## Strain along [100] under uniaxial stress needed for a given mean nearest-neighbour distance in Si3C2 (Cm)

Calculations with MACE-MPA-0, run in MACE, were used to find the strain along [100] under uniaxial stress that brings the mean nearest-neighbour distance of Si3C2 (Cm) to 1.841 Å, allowing a deviation of 0.001 Å. For this question the available runs cover -3.6, -2.4, -1.2 and 0 % only.

A first calculation at -2.4 % returns 1.844 Å. So far the result is too high. It is known that stretching a crystal usually moves its atoms apart, so -3.6 % is the natural next step, and it gives 1.840 Å. With this the result falls inside the tolerance, so no further runs are needed.